The task is to find the biaxial strain in the (001) plane at which NaCl (rock salt) has a volume per atom of 21.579 Å³, give or take 0.050 Å³. We use PBEsol in ABINIT and try one setting after another. Only -1.5, -0.75, 0, +0.75 and +1.5 % are available as settings for the runs, and any answer must be chosen from among them.

The first run is made at 0 % and gives a value of 22.130 Å³. Since the result so far is too high and since stretching a crystal usually gives it more volume, the sensible next step is -1.5 %. Running it gives 21.607 Å³. The result lies within the tolerance, which means the search is finished. Reaching 21.579 Å³ took two runs.